This search asks which of 10 gallium-doped crystals that contain boron has a substitution energy of 4.6 eV, within 0.1 eV. We calculate the substitution energy with HSE06 in the unnamed plane-wave code, one candidate at a time. From earlier calculations, the distance to the site's neighbours of every candidate is known:

```json
[
  {"candidate": "YB4", "crystal structure": "P4/mbm", "defect": "Ga-doped, cell of 40 atoms", "mean distance to neighbours (Å)": 1.97},
  {"candidate": "YB6", "crystal structure": "Pm-3m", "defect": "Ga-doped, cell of 28 atoms", "mean distance to neighbours (Å)": 2.01},
  {"candidate": "ZrB2", "crystal structure": "P6/mmm", "defect": "Ga-doped, cell of 24 atoms", "mean distance to neighbours (Å)": 2.01},
  {"candidate": "Ru2B3", "crystal structure": "P6_3/mmc", "defect": "Ga-doped, cell of 40 atoms", "mean distance to neighbours (Å)": 2.32},
  {"candidate": "BN", "crystal structure": "wurtzite", "defect": "Ga-doped, cell of 72 atoms", "mean distance to neighbours (Å)": 1.79},
  {"candidate": "NbB", "crystal structure": "Cmcm", "defect": "Ga-doped, cell of 28 atoms", "mean distance to neighbours (Å)": 2.11},
  {"candidate": "W2B", "crystal structure": "I4/mcm", "defect": "Ga-doped, cell of 24 atoms", "mean distance to neighbours (Å)": 2.47},
  {"candidate": "InAg2BSe4", "crystal structure": "I-4", "defect": "Ga-doped, cell of 32 atoms", "mean distance to neighbours (Å)": 2.45},
  {"candidate": "VB2", "crystal structure": "P6/mmm", "defect": "Ga-doped, cell of 24 atoms", "mean distance to neighbours (Å)": 1.93},
  {"candidate": "B13C2", "crystal structure": "R-3m", "defect": "Ga-doped, cell of 60 atoms", "mean distance to neighbours (Å)": 2.12}
]
```

This trend holds for gallium-doped crystals that contain boron in earlier results: as the distance to the site's neighbours gets larger, the substitution energy mostly gets lower. It guides which candidate comes next.

1. For Ga-doped BN, the first candidate, the calculation yields 4.8 eV.
2. The result exceeds the target. We pick Ga-doped VB2, with a larger distance to the site's neighbours of 1.93 Å, and obtain 4.6 eV.

The result falls within the tolerance of the target, so this crystal is the one sought, found after two runs.